Screening crystals that contain zinc by effective hole mass

Among 11 crystals that contain zinc, we looked for one with an effective hole mass of 0.347 mₑ, allowing 0.010 mₑ, and evaluated the candidates one by one with r2SCAN in VASP. Earlier calculations provide the minimum direct gap for the candidates, as summarised in the table.

```
candidate	structure	minimum direct gap (eV)
Zn6TeSe3S2	P3m1	0.821
Mg3Zn2CdSe3S3	P31m	2.370
CaZn6CdS8	P-42m	2.461
Zn2Ge2AsP3	C2	1.509
ZnGa4As4S	R3m	1.020
Zn2Cd2Se3S	Pm	1.437
ZnGa2Se4	I-4	2.025
Sc4ZnCdO8	F-43m	3.629
ZnHg2PbSe4	R3m	0.407
Zn2BeS3	P3m1	3.404
Zn3CdSeS3	P3m1	1.976
```

Earlier results for crystals that contain zinc show that those with a larger minimum direct gap mostly have a larger effective hole mass, which guides the choice among these candidates.

1. The first candidate is CaZn6CdS8, whose effective hole mass comes out as 0.561 mₑ.
2. The result exceeds the target, so the next choice was Zn2Cd2Se3S, with its smaller minimum direct gap of 1.437 eV. It gives 0.350 mₑ.

That is close enough to the target, 0.347 mₑ, and the search ends with this crystal after two runs.